**Search for the biaxial strain in the (010) plane at which GaAlP2 (Cm) reaches a given band gap**

Goal: a band gap of 2.023 eV for GaAlP2 (Cm), within 0.020 eV, by varying the biaxial strain in the (010) plane. All runs use HSE06@PBE in GPAW 26.7.0. The structures were relaxed beforehand with PBE. Only the settings 0, +1, +2 and +3 % are available for runs.

A first run at 0 % yields 2.388 eV.

The first run was made at an end of the range, and its value exceeds the target. This leaves settings on one side only, and +2 %, run next, gives 2.146 eV.

A straight line through the last two runs reaches the target at about +3.0 %. The nearest available setting, +3 %, gives 2.030 eV.

The tolerance is met, which completes the search after three runs.

Each run from this workflow appears below, in the sequence in which it was made.

| strain (%) | band gap (eV) |
|---|---|
| 0 | 2.388 |
| 2 | 2.146 |
| 3 | 2.030 |